Calculations with PBEsol, done in GPAW, are used to find the pressure at which the lattice parameter a of Cd3Te2Se (Imm2) comes to 4.41 Å, within a tolerance of 0.01 Å. For reference, the available settings are 0, 2, 4 and 8 GPa, and no others.

A first run is made at 2 GPa. The result is 4.43 Å. A value that is too high calls for a change of setting, and pressure usually shortens the lattice parameters. The next choice is 8 GPa, with a result of 4.31 Å. With the target bracketed by 2 GPa and 8 GPa, the next setting is 4 GPa. It yields 4.38 Å. The search ends without a match. The target of 4.41 Å lies between the results for 2 GPa and 4 GPa, two neighbouring settings, but neither is within the tolerance. The closest is 2 GPa, with 4.43 Å. A straight line between the two results reaches the target at about 2.8 GPa.